Searching crystals that contain zinc for a given shear modulus

The workflow calculates the shear modulus of 10 crystals that contain zinc, one at a time. It stops when a result lies within 2 GPa of 15 GPa. The calculations use MACE-MPA-0+D3(BJ) in MACE 0.3.16.

Earlier calculations provide the starting data. The table lists the formation energy for each candidate.

| candidate | structure | formation energy (eV/atom) |
|---|---|---|
| Zn2Ga2CdO6 | R3m | -1.6704 |
| Mg2Zn2SiSnO8 | Imm2 | -2.2914 |
| Mg2ZnCl6 | C2/m | -1.8248 |
| Zn4Te3Se | Pm | -0.4450 |
| Zn2AlGa2InO8 | C2/m | -2.1041 |
| SrZn2O3 | Immm | -2.0379 |
| Mg4Zn3O7 | R3m | -2.3332 |
| RbZnCl3 | P6_3/mmc | -1.6885 |
| MgSc4ZnO8 | F-43m | -3.3092 |
| MgZnSe2 | R3m | -0.9567 |

Earlier results for crystals that contain zinc show that those with a higher formation energy mostly have a lower shear modulus. This guides the choice of candidates. Candidate one is RbZnCl3. It yields 7 GPa. The target is higher than this result. The next choice is SrZn2O3, whose formation energy is lower, at -2.0379 eV/atom. It gives 60 GPa. The target is lower than this result. The next choice is Mg2ZnCl6, whose formation energy is higher, at -1.8248 eV/atom. It gives 18 GPa. The interval for the wanted formation energy is now bounded by -1.8248 eV/atom and -1.6885 eV/atom. This interval follows from the results so far and the search rule. No untried candidate lies inside it, so the search ends here. In total, three runs were made. The nearest value came from Mg2ZnCl6, at 18 GPa.